The question for Hf3N4 (Fd-3m) is at which share of Hf replaced by Zr its lattice parameter a reaches 9.0703 Å, within 0.0050 Å. We answer it with PBEsol calculations in VASP. The calculations can only be run at the following settings: 0, 16.7, 50, 83.3 and 100 %.

The first run, at 50 %, gives 9.0331 Å.

That is too low, and a single run does not show which way to move, so a second run follows at 83.3 %. It gives 9.0694 Å. This result is close enough to the target of 9.0703 Å, and the search stops after two runs.